Which of 10 crystals that contain titanium has a band gap of 4.4 eV, within 0.1 eV? We calculate the band gap for one candidate at a time with LDA in SIESTA 5.4.2. Previous calculations provide the mean nearest-neighbour distance of each candidate. The table lists them.

| candidate | structure | mean nearest-neighbour distance (Å) |
|---|---|---|
| TiSi2GeO8 | P3m1 | 1.6583 |
| Zr2HfTiO8 | Pm | 1.9202 |
| ZrTi3N4 | C2/m | 2.0870 |
| TiNbSi2 | Cmmm | 2.5484 |
| Ti4C3N | Pm-3m | 2.1233 |
| BaTi2PbO6 | P4/mmm | 2.1131 |
| Ti2SN2 | Cmc2_1 | 1.9584 |
| TiIr2WO8 | Cmm2 | 1.9131 |
| TiAl2 | Cmmm | 2.6881 |
| Ti2In | I4/mmm | 2.8231 |

Among crystals that contain titanium, a larger mean nearest-neighbour distance has mostly gone with a smaller band gap in earlier results. The search uses this to choose candidates.

We start with Ti2SN2 and obtain a band gap of 1.3 eV. Since the value is below the target, the next choice is TiSi2GeO8, whose mean nearest-neighbour distance is smaller at 1.6583 Å. The result is 4.5 eV. This crystal meets the target of 4.4 eV, and the search stops here.